For CdSe (zinc blende), we look for the thickness of a film with (110) faces that gives an electron affinity of 4.35 eV within 0.04 eV. The electron affinity is calculated with PBEsol, using ABINIT. Runs can be done at 4.3, 8.6, 12.9 and 17.2 Å, and at no other setting.

Run 1 is at 17.2 Å and gives 4.71 eV. The result of the first run, made at the edge of the range of settings, was above the target. This leaves settings on one side only. Of these, 12.9 Å is run next, with the result 4.58 eV. The result moved toward the target but did not reach it. So we go further, to 8.6 Å, and get 4.37 eV. This result is within the tolerance, and the search ends after three runs.

For reference, the runs described so far are given below in the order of calculation.

\begin{tabular}{lr}
\hline
thickness (Å) & electron affinity (eV) \\
\hline
17.2 & 4.71 \\
12.9 & 4.58 \\
8.6 & 4.37 \\
\hline
\end{tabular}